### Search over strain along [0001] under uniaxial stress for a target volume per atom of LaLuY2O6 (P3m1)

Target: a volume per atom of 14.305 Å³ (tolerance 0.020 Å³) for LaLuY2O6 (P3m1), to be reached by adjusting the strain along [0001] under uniaxial stress. Method PBE, code VASP 6.6.1. The choice of setting is restricted to 0, +1.5, +3 and +4.5 %.

The search begins at +3 %, which gives 14.405 Å³. Stretching a crystal usually gives it more volume. With the value too high, +1.5 % is the next setting, and it yields 14.297 Å³. This is within the tolerance, and the search ends after two runs.